**Finding a crystal with a chosen band gap among crystals that contain rubidium**

We search 13 crystals that contain rubidium for a band gap of 1.74 eV, within 0.10 eV. Each candidate needs its own calculation. These use r2SCAN0 in VASP. Before these calculations, all structures were relaxed with r2SCAN. We already have the mean atomic mass of each candidate. The table shows these values.

```
candidate   structure  mean atomic mass (u)
CsRbGa2S4          C2                    61
Rb2TeI6         Fm-3m                   118
RbGaS2           C2/c                    55
Rb2SnI6         Fm-3m                   117
Rb2SnBr6        Fm-3m                    85
CsRb3Ga4S8         C2                    58
Cs3RbGa4S8         C2                    64
Rb2PbCl6        Fm-3m                    66
Rb2TeCl6        Fm-3m                    57
Rb2ZrCl6        Fm-3m                    53
Rb2SnCl6        Fm-3m                    56
Rb2SnF6         Fm-3m                    45
Rb2TiCl6        Fm-3m                    48
```

Among crystals that contain rubidium, a higher mean atomic mass mostly goes with a smaller band gap. This is known from earlier results. It guides the choice of candidates.

1. The first candidate is CsRb3Ga4S8. Its band gap comes out as 5.21 eV.
2. The last result is too high. We therefore try Rb2SnI6, whose mean atomic mass of 117 u is higher. This gives 1.68 eV.

The value agrees with 1.74 eV within the tolerance. So this crystal is the one we wanted.